Which of these 12 crystals that contain silicon has an effective hole mass of 1.26 mₑ, within 0.07 mₑ? I answered this with WC calculations in GPAW 26.7.0, one candidate after another.

For reference, here is the minimum direct gap of every candidate from earlier calculations.

| candidate | structure | minimum direct gap (eV) |
|---|---|---|
| SnSiO4 | P-4m2 | 1.8 |
| CdCu2SiSe4 | I-42m | 0.3 |
| SiPb6O8 | F-43m | 2.3 |
| SiO2 | rutile | 5.2 |
| SiO2 | P4_12_12 | 5.6 |
| ZrSiC2 | R3m | 1.0 |
| ZnSiP2 | I-42d | 1.2 |
| SiSn | zinc blende | 0.6 |
| ZrSiO4 | Cmmm | 1.5 |
| SnSiO4 | Cmmm | 2.1 |
| SiC | wurtzite | 3.9 |
| Si5PbC6 | P31m | 2.5 |

In earlier results for crystals that contain silicon, the minimum direct gap and the effective hole mass mostly rise together, with a larger minimum direct gap usually meaning a larger effective hole mass. This guides my choice.

My first calculation is for CdCu2SiSe4. The result is 0.15 mₑ. Too low, so I move to a larger minimum direct gap and pick Si5PbC6 (2.5 eV). The result is 0.64 mₑ. The last two results define a straight line that reaches the target at a minimum direct gap of about 5.3 eV. Of the candidates not yet calculated, SiO2 (rutile) (5.2 eV) is closest, and its result is 1.25 mₑ. So this is the one, found after three runs.